Goal: find the pressure at which the Fermi velocity of Sb (Pm-3m) equals 16.27 ×10⁵ m/s to within 0.01 ×10⁵ m/s. Method: PBEsol calculations in VASP 6.6.1. Runs can be done at 0, 0.5, 1, 1.5 and 2 GPa, and at no other setting.

Starting at 0 GPa, the calculation gives 16.16 ×10⁵ m/s. The result of the first run, made at the edge of the range of settings, was below the target. This leaves settings on one side only. Of these, 1 GPa is run next, with the result 16.28 ×10⁵ m/s. No further runs are needed, because this value is within the tolerance. In total, the search took two runs. If we interpolate between the runs, the setting for exactly 16.27 ×10⁵ m/s is about 0.917 GPa.